Exercise: the share of Ge replaced by Si that gives TiCoGe (P-62m) a chosen mean nearest-neighbour distance

Problem: for TiCoGe (P-62m), which share of Ge replaced by Si brings the mean nearest-neighbour distance to 2.4409 Å within 0.0090 Å? Each trial is a PBE calculation in Quantum ESPRESSO 7.5. Only the settings 0, 33.3, 66.7 and 100 % can be used for runs.

We begin at 66.7 % and obtain 2.4204 Å. This is too low, and one run cannot show which way to go, so a second run is made at 33.3 %. It gives 2.4216 Å. The last step went the right way but not far enough, so the next run is at 0 %, further on. It gives 2.4689 Å. Neither 0 % nor 33.3 % is within the tolerance, although 2.4409 Å lies between their results. Of the two, 33.3 % is closer, with 2.4216 Å. Straight-line interpolation puts the target at about 20 %.